Finding a crystal with a set ionisation energy among films with (11-20) faces that contain tellurium

Task: among 10 films with (11-20) faces that contain tellurium, find one with an ionisation energy of 5.401 eV ± 0.040 eV. Each candidate is calculated separately with r2SCAN+rVV10 in the unnamed code.

Table: band gap of each candidate, from earlier calculations.

| candidate | crystal structure | film | band gap (eV) |
|---|---|---|---|
| Sc2Tl5Bi3Te10(11-20) | – | 11 Å, Sc at the surface | 0.7 |
| BeCdTeSe(11-20) | P3m1 | 12.5 Å | 2.0 |
| Zn4TeSe2S(11-20) | P3m1 | 10.0 Å | 2.2 |
| ZnTe(11-20) | P6_422 | 11.4 Å | 0.7 |
| Lu2Tl5Bi3Te10(11-20) | – | 11 Å, Lu at the surface | 0.7 |
| CdPbTe2(11-20) | R-3m | 11.2 Å | 0.2 |
| MgZn2Te3(11-20) | P3m1 | 4.4 Å | 3.0 |
| HgZnTe2(11-20) | R3m | 4.5 Å | 1.9 |
| ZnInAsTe(11-20) | R3m | 4.3 Å | 2.0 |
| Pb5Te3Se2(11-20) | R-3m | 8.9 Å | 1.2 |

Among films with (11-20) faces that contain tellurium, a larger band gap has mostly gone with a higher ionisation energy in earlier results, and the search uses this.

1. First run: BeCdTeSe(11-20), giving 5.741 eV.
2. Above the target. Next is Pb5Te3Se2(11-20), whose band gap is smaller at 1.2 eV, with a result of 4.898 eV.
3. Linear estimate: band gap ≈ 1.7 eV. Closest remaining candidate: HgZnTe2(11-20), at 1.9 eV. Result: 5.417 eV.

HgZnTe2(11-20) reaches 5.417 eV, close enough to 5.401 eV, and the search ends after three runs.